# Matching a wanted elastic constant C33 within crystals of space group P3m1

The aim is to find, among 12 crystals of space group P3m1, a crystal with an elastic constant C33 of 499.1 GPa, accepted within 7.0 GPa. Each candidate is calculated separately with PET-MAD-S 1.6, using UPET 0.3.1.

Earlier calculations provide the volume per atom for every candidate, as shown in the following table.

| candidate | volume per atom (Å³) |
|---|---|
| Sc3AlGa2N6 | 12.695 |
| Mg4Hg2Te3Se3 | 30.739 |
| ZrHfCN | 12.364 |
| Mg3Hg3Te4Se2 | 32.178 |
| Al2Ga2Sb3As | 27.520 |
| Al8Sb3As2P3 | 24.323 |
| GeSn3C2 | 19.591 |
| CdPdPtSb | 20.344 |
| TaSbC2 | 17.037 |
| La2Au2GePb | 25.770 |
| GaAuSe2 | 25.512 |
| Al3In3Sb5P | 30.531 |

Previous results for crystals of space group P3m1 point to a common trend, in which candidates with a larger volume per atom mostly have a lower elastic constant C33. This trend is used to pick the next candidate. Starting with GeSn3C2, the calculated elastic constant C33 is 195.0 GPa. To bring the value up, the next candidate should have a smaller volume per atom. The choice is ZrHfCN, at 12.364 Å³, which gives 501.0 GPa. The search is complete after two runs, because this crystal matches the target within the tolerance.